The strain along [0001] under uniaxial stress at which Sn3N4 (P6_3/m) reaches the volume per atom I was after

Using PBE in the unnamed code, I looked for the strain along [0001] under uniaxial stress at which the volume per atom of Sn3N4 (P6_3/m) equals 17.28 Å³ to within 0.01 Å³. I could only run the calculations at -1.5, -0.75, 0, +0.75 and +1.5 %, so the answer has to come from those settings.

The first calculation, at 0 %, comes out at 17.16 Å³. So far the value was too low. It is well established that stretching a crystal usually gives it more volume, so the next setting to try was +0.75 %, and it gave 17.22 Å³. Drawing a straight line through the last two results, I expect the target near +1.50 %. I ran the closest available setting, +1.5 %, and got 17.28 Å³. Since this is within the tolerance, there was no need for another run.